**Net spin moment per atom among crystals that contain aluminium**

Target: net spin moment per atom of 0.32 μB, tolerance 0.04 μB, among 13 crystals that contain aluminium. Net spin moment per atom is computed per candidate, using WC in GPAW. These calculations start from structures relaxed with PBE.

Earlier calculations supply density of states near the Fermi level for all candidates, listed below.

| candidate | structure | DOS within 0.2 eV of the Fermi level (states/eV per atom) |
|---|---|---|
| Al2CoNi2Pt | P4mm | 0.848 |
| MnAlNi | P6_3/mmc | 0.664 |
| AlCoAg2 | Heusler | 1.165 |
| Al2CoRh | P4/mmm | 0.354 |
| AlCoAgPt | P4mm | 0.922 |
| Al2TlCuO4 | P-6m2 | 0.166 |
| Mn3Al | Fm-3m | 1.399 |
| Mn4AlGaP4 | C2/m | 0.864 |
| AlFe3 | Fm-3m | 0.891 |
| Mn4AlGaC4 | C2/m | 0.670 |
| AlFe2B2 | Cmmm | 0.434 |
| Mn4AlGaB4 | C2/m | 0.574 |
| La2AlFeO6 | P4/mmm | 0.272 |

For crystals that contain aluminium, a higher density of states near the Fermi level has mostly gone with a larger net spin moment per atom in earlier results. That trend steers the selection.

Mn3Al is run first and gives 0.63 μB. The result is above target, so AlCoAg2, with a lower density of states near the Fermi level of 1.165 states/eV per atom, is next. It gives 0.33 μB. Target met. This crystal ends the search after two runs.